We want the in-plane stress of Ba2ZnSb2 (Ibam) to come to -0.394 GPa, within 0.080 GPa, and ask which biaxial strain in the (001) plane achieves this. The answer comes from PBEsol calculations in VASP. The choice is restricted to -1, -0.5, +0.5 and +1 %, since these are the only settings at which a run can be made.

We begin at +0.5 % and obtain 0.407 GPa. So far the value is too high. Physics gives a clear hint here: more stretching needs more tensile stress. Following that hint, we move to -0.5 % and obtain -0.434 GPa.

This meets the tolerance, and no further runs are needed. Between the runs, interpolation gives about -0.452 % as the setting for exactly -0.394 GPa.